**Adjustment of the mean nearest-neighbour distance of IrMoO5 (Amm2) by biaxial strain in the (001) plane**

At which biaxial strain in the (001) plane does the mean nearest-neighbour distance of IrMoO5 (Amm2) come to 1.880 Å, to within 0.001 Å? Calculations with PBE in SIESTA 5.4.2 are used to answer this. Calculations are available only at the following settings: -2.4, -1.6, -0.8 and 0 %.

The first run, at 0 %, gives 1.900 Å. So far the result is too high. It is known that stretching a crystal usually moves its atoms apart. The search therefore moves to -0.8 %, which yields 1.889 Å. Linear estimation from the two latest results suggests a setting of about -1.45 %. The nearest one available, -1.6 %, returns 1.880 Å. This is close enough to the target of 1.880 Å to satisfy the tolerance. The search therefore ends, having required three runs.